Target for this search: a band gap of 0.61 eV for CdSnO2 (P4mm), within 0.01 eV, set by choosing the pressure. The runs are done with r2SCAN+D3(BJ) in the unnamed code. The available settings are 0, 0.5, 1 and 2 GPa, and runs at settings in between are not possible.

The search begins at 0 GPa, which gives 0.70 eV. Starting from an end setting gave a result that is too high. The search therefore proceeds in the one direction left open, to 0.5 GPa, where the result is 0.65 eV.

The linear estimate through the last two points is about 0.90 GPa. At 1 GPa, the nearest setting available, the result is 0.61 eV. That is close enough to 0.61 eV, and the search stops after three runs.